### Finding a crystal with a given effective electron mass among crystals of space group I-4

I search 16 crystals of space group I-4 for an effective electron mass of 1.84 mₑ, within 0.02 mₑ, calculating each candidate in turn with PBEsol in the unnamed plane-wave code. From earlier calculations I already have the band gap for every candidate:

| candidate | band gap (eV) |
|---|---|
| CuAg2PS4 | 1.06 |
| AlCu2BSe4 | 1.38 |
| In5AsP4 | 0.37 |
| Zr5HfN8 | 1.44 |
| Ag2AsPN4 | 1.16 |
| HfSnS4 | 1.43 |
| CsSb4F13 | 4.57 |
| GaAgSiSe4 | 1.64 |
| ZrHf5N8 | 1.65 |
| ZnAg2SiSe4 | 0.78 |
| LiIn2AgTe4 | 0.81 |
| AlGaAu2S4 | 0.30 |
| Mg2SiGeN4 | 3.37 |
| Ga4SbAsP2 | 0.68 |
| MgGa2GeN4 | 1.94 |
| HfGe5N8 | 1.44 |

I choose the next candidate using a trend seen earlier for crystals of space group I-4: where the band gap is larger, the effective electron mass is mostly larger as well. The search begins with In5AsP4. Its effective electron mass is 0.03 mₑ. Since this falls short, the next candidate should have a larger band gap. I choose CsSb4F13, at 4.57 eV, and get 1.83 mₑ. With this crystal the search is complete after two runs.